This section determines, by SevenNet-0 calculations in SevenNet, the biaxial strain in its plane for which the mean nearest-neighbour distance of SnSe (single layer) is 2.7207 Å, within 0.0020 Å. Calculations can be carried out only at the following settings: 0, +1.2, +2.4 and +4.8 %.

At 0 %, the first run yields 2.7353 Å. At the limit of the range the value obtained was higher than required. The search therefore moves inward to +1.2 %, for which the calculation gives 2.7246 Å. The direction was correct, though the step was too small. At +2.4 %, further along, the result is 2.7155 Å. No available setting met the tolerance. The target of 2.7207 Å lies between the results for the neighbouring settings +1.2 % and +2.4 %, but neither falls within the tolerance. The closer of the two is +1.2 %, with 2.7246 Å. Linear interpolation between the two results places the target at about +1.7 %.